### Setting the maximum atomic spin moment of VFeP2S6 (C2) through the choice of pressure

Which pressure gives VFeP2S6 (C2) a maximum atomic spin moment of 2.945 μB, within 0.006 μB? Runs with rVV10 in the unnamed code settle it. Calculations are limited to the settings 0, 1, 2, 3 and 4 GPa.

We start at 2 GPa and obtain 2.903 μB. The result is below the target, and the direction to move is not yet known. A run at 4 GPa gives 2.847 μB.

The result moved in the wrong direction. Going to the other side, at 1 GPa, gives 2.932 μB. The change helped but was not enough. At 0 GPa, further along, the result is 2.961 μB. Neither 0 GPa nor 1 GPa, two neighbouring settings, gives a result within the tolerance, although 2.945 μB lies between their results. 1 GPa comes closest with 2.932 μB. The interpolated setting is about 0.6 GPa.

Table of the runs described above, in the order made:

| pressure (GPa) | max. spin moment of an atom (μB) |
|---|---|
| 2 | 2.903 |
| 4 | 2.847 |
| 1 | 2.932 |
| 0 | 2.961 |